Goal: find the share of P replaced by Sb at which the volume per atom of GaP (zinc blende) reaches 20.2 Å³, within 0.4 Å³. Calculations with PET-MAD-S 1.6 in UPET 0.3.1 answer this. Possible settings: 0, 25, 50, 75 and 100 % only.

At 25 % the result is 22.2 Å³. Too high, with no direction known from one run. Second run at 50 %: 24.3 Å³.

The last two runs give a linear estimate of about 1 %. Nearest available: 0 %, with 20.2 Å³. The search ends with this run, as the result lies within the tolerance.